Selection of a crystal by Young's modulus from crystals that contain sulfur

Target: a Young's modulus of 50.3 GPa, within 2.0 GPa. Candidates: 11 crystals that contain sulfur. Method: PBE+D3(BJ) in VASP, one candidate per run. Previous calculations provide the following formation energy for the candidates.

| candidate | formation energy (eV/atom) |
|---|---|
| ZrHf2TeSeS4 (Cm) | -1.471 |
| In4SeS3 (P1) | -0.565 |
| GeS2 (I-42d) | -0.420 |
| AlGaSeS (P3m1) | -0.702 |
| HfSeS (P2/m) | -1.513 |
| WMoS4 (P-6m2) | -0.977 |
| Sc2Zn2S5 (P-3m1) | -1.371 |
| Hg3SeS2 (C2) | -0.193 |
| Bi2S3 (R-3m) | -0.469 |
| ZrHf2SeS5 (Cm) | -1.626 |
| SiS2 (I-42d) | -0.742 |

Earlier results for crystals that contain sulfur show that those with a higher formation energy mostly have a lower Young's modulus. This guides the choice of candidates.

The search starts with ZrHf2TeSeS4, which gives 58.8 GPa. The result exceeds the target. Next comes Sc2Zn2S5, whose formation energy is higher at -1.371 eV/atom. Result: 79.2 GPa. The result for Sc2Zn2S5 runs against the expected trend. The formation energy does not fully determine the outcome. Further candidates follow. Since the value is above the target, the search moves to a higher formation energy. AlGaSeS, at -0.702 eV/atom, yields 50.3 GPa. The crystal meets the criterion, so no further candidate is needed. Total: three runs.